Among 13 crystals that contain caesium, we seek one whose volume per atom equals 22.404 Å³ within 0.900 Å³. The volume per atom is computed with PET-OMAD-S in UPET, for a single candidate per run. We already know the mean atomic mass of all candidates, as listed here.

| candidate | structure | mean atomic mass (u) |
|---|---|---|
| CsSnI2Cl | Pmmm | 108.2 |
| Cs8Mg4Sb3AsI4 | P1 | 105.4 |
| Cs2CdSnCl6 | P4/mmm | 71.0 |
| CsNaICl | P4/mmm | 79.6 |
| CsKAgBiI2Br4 | I-4m2 | 106.2 |
| Cs2AgAsBr6 | Fm-3m | 92.8 |
| Cs2NaYCl6 | Fm-3m | 59.0 |
| CsCaIBr2 | P4/mmm | 91.9 |
| CsCl | P6_3/mmc | 84.2 |
| CsAg2SbTe4 | I-42m | 122.6 |
| CsMgF3 | cubic perovskite | 42.8 |
| CsCuICl | P4/mmm | 89.7 |
| Cs2ZrI6 | Fm-3m | 124.3 |

Previous results for crystals that contain caesium suggest a rule we can use here: a higher mean atomic mass mostly comes with a larger volume per atom. We pick candidates accordingly.

The first candidate is Cs8Mg4Sb3AsI4. Its volume per atom comes out as 44.590 Å³.

That is too high, so a crystal with a lower mean atomic mass is next: Cs2NaYCl6, with a mean atomic mass of 59.0 u. It gives 30.292 Å³.

The value exceeds the target. A candidate with a lower mean atomic mass is CsMgF3 (42.8 u), and its result is 14.532 Å³.

The search ran for three runs and did not find the wanted crystal. Both the rule that steered it and the results so far call for a mean atomic mass between 42.8 u and 59.0 u. The list of untried candidates contains no crystal with a mean atomic mass in that range. The closest result was that of CsMgF3, 14.532 Å³.